### A target density of states near the Fermi level among crystals that contain ruthenium

Task: among 15 crystals that contain ruthenium, find one whose density of states near the Fermi level is 0.41 states/eV per atom, within 0.03 states/eV per atom. The density of states near the Fermi level comes from LDA calculations in SIESTA 5.4.2, done one at a time.

The mean atomic mass of every candidate is known beforehand:

\begin{tabular}{lrr}
\hline
candidate & structure & mean atomic mass (u) \\
\hline
Ni3RuSi3Ge & Pm & 54.25 \\
Co2Ru & Amm2 & 72.98 \\
Ga2Ru & P4/mmm & 80.17 \\
PtRu3Si3Ge & Pm & 81.90 \\
Al2Ru & antifluorite & 51.68 \\
Ru5Re3 & Pmm2 & 133.00 \\
CoPtRu2Si4 & Pm & 71.06 \\
Al3Cu4Ru3 & Pm & 63.83 \\
Al4CuRu & C2/m & 45.42 \\
Al4CuRu & I422 & 45.42 \\
RuN & zinc blende & 57.54 \\
Sc3RuC4 & Immm & 35.50 \\
Sc3Ir2RuP3 & Amm2 & 79.26 \\
Ru3W & Pmmm & 121.76 \\
MgRuAs2 & R3m & 68.80 \\
\hline
\end{tabular}

For crystals that contain ruthenium, earlier results show that the density of states near the Fermi level is mostly higher where the mean atomic mass is higher. This helps in choosing which candidate to try.

1. For a start, Al3Cu4Ru3 is taken. Its density of states near the Fermi level is 0.49 states/eV per atom.
2. Since the value is too high, RuN is chosen next for its lower mean atomic mass, 57.54 u. It gives 0.61 states/eV per atom.
3. Contrary to the rule of thumb, RuN takes the value away from the target. So the mean atomic mass does not settle everything. The search proceeds. Since the value is too high, Al4CuRu (C2/m) is chosen next for its lower mean atomic mass, 45.42 u. It gives 0.21 states/eV per atom.
4. A straight line through the last two results reaches the target at a mean atomic mass near 51.48 u. Next is Al2Ru, closest at 51.68 u, which gives 0.40 states/eV per atom.

This is the crystal the search was aiming for.